Question: at which pressure does the density of TaRuPb2O6 (P4/mmm) reach 10.600 g/cm³, within 0.040 g/cm³? We answer this with SevenNet-0 calculations in SevenNet. The list of possible settings is fixed: 0, 5, 10 and 15 GPa. Runs at other settings are not possible.

At 0 GPa, the first calculation gives 9.858 g/cm³. The search stands at a value that is too low. It is known that pressure raises the density. Following that, the next setting is 5 GPa. It gives 10.142 g/cm³. A linear estimate from the last two points puts the target near 13.1 GPa. We run 15 GPa, the closest setting. It gives 10.623 g/cm³. This value is close enough to the target of 10.600 g/cm³. The search took three runs.